### Matching a specified density of states near the Fermi level among crystals that contain hafnium

Using SIESTA and PBEsol, the density of states near the Fermi level is calculated for candidates from a set of 8 crystals that contain hafnium, one at a time, until a value within 0.020 states/eV per atom of 0.778 states/eV per atom is found. Table: mean nearest-neighbour distance of each candidate, taken from earlier calculations.

| candidate | structure | mean nearest-neighbour distance (Å) |
|---|---|---|
| ZrHf3Si4 | Pm | 2.5773 |
| HfCrMo2 | P2/m | 2.6537 |
| HfTa4C5 | C2/m | 2.2207 |
| HfTi2NbSi4 | Pmmm | 2.6145 |
| HfRuN2 | P-6m2 | 2.2029 |
| HfPt | CsCl type | 2.8488 |
| HfAgS2 | R3m | 2.5918 |
| HfCu2P2 | P-3m1 | 2.3628 |

For crystals that contain hafnium, earlier results indicate that mean nearest-neighbour distance and density of states near the Fermi level mostly rise together: a larger mean nearest-neighbour distance goes with a higher density of states near the Fermi level. This relation is used to select candidates.

The search begins with HfTi2NbSi4, which gives 0.573 states/eV per atom. Below target. Selecting a larger mean nearest-neighbour distance: HfPt, mean nearest-neighbour distance 2.8488 Å, result 0.773 states/eV per atom. The search is complete: the crystal sought has been identified after two runs.